Goal: find which of 9 films with (100) faces has an electron affinity of 2.71 eV, within 0.06 eV. The electron affinity is calculated for one candidate at a time with PBEsol in SIESTA. Before these runs, all structures were relaxed using HSE06. Each candidate and its band gap, computed earlier:

| candidate | crystal structure | film | band gap (eV) |
|---|---|---|---|
| Sr2MgSb2(100) | Cmc2_1 | 9.5 Å | 0.7 |
| MgSn2Pb2Se5(100) | Imm2 | 8.3 Å | 1.1 |
| Zn3Hg2Se5(100) | Imm2 | 8.2 Å | 1.4 |
| GaAg2BS4(100) | I-4 | 13.7 Å | 1.2 |
| LaZnPO(100) | P4/nmm | 10.0 Å | 1.1 |
| CdAg2SiTe4(100) | I-42m | 6.3 Å | 1.6 |
| InAg2BS4(100) | I-4 | 11.1 Å | 1.3 |
| Ag2SiSe3(100) | Cmc2_1 | 12.0 Å | 1.2 |
| BaY2NiO5(100) | Immm | 7.5 Å | 0.5 |

Among films with (100) faces, a larger band gap has mostly gone with a larger electron affinity in earlier results, so that guides which candidate to try.

Starting with Ag2SiSe3(100): 4.08 eV. The value lies above the target. A smaller band gap is called for, and BaY2NiO5(100), at 0.5 eV, gives 2.70 eV. The search ends here, with this crystal as the answer.